The task is to find which of 12 crystals that contain manganese has a Young's modulus of 44.65 GPa, within 8.00 GPa. The Young's modulus is calculated for one candidate at a time with MACE-MPA-0 in MACE.

Values of mean nearest-neighbour distance for each candidate, from earlier calculations, are listed below.

| candidate | mean nearest-neighbour distance (Å) |
|---|---|
| MnZnCd2Te4 (Cm) | 2.77 |
| MnFe4Pd5 (P2/m) | 2.68 |
| Cs4MnCoS4 (I222) | 2.78 |
| ZrMn4Al8 (I4/mmm) | 2.58 |
| Nb2MnCrP2 (Pmn2_1) | 2.39 |
| MnZnO2 (I4_1/amd) | 2.16 |
| MnCoSiGe (P2_1) | 2.34 |
| MnCoPd2 (Cm) | 2.64 |
| Mn2ZnCdTe4 (Pm) | 2.75 |
| MnZn2Te3 (Imm2) | 2.70 |
| Mn3Ga2Co6Si (I4/mmm) | 2.45 |
| Mn2Ni9Pt (P4/mmm) | 2.53 |

For crystals that contain manganese, earlier results indicate that a larger mean nearest-neighbour distance mostly goes with a lower Young's modulus. The next candidate is chosen on this basis.

For Mn3Ga2Co6Si, the first candidate, the calculated Young's modulus is 243.86 GPa. Above target. Next is Cs4MnCoS4, with a larger mean nearest-neighbour distance (2.78 Å). Result: 18.87 GPa. The linear estimate is a mean nearest-neighbour distance of about 2.74 Å. Among the candidates not yet calculated, Mn2ZnCdTe4 is closest with 2.75 Å. It gives 35.19 GPa. Too low. Moving to a smaller mean nearest-neighbour distance, the next run is MnZn2Te3 (mean nearest-neighbour distance 2.70 Å), with a result of 45.17 GPa. This crystal is the one sought, and the search ends.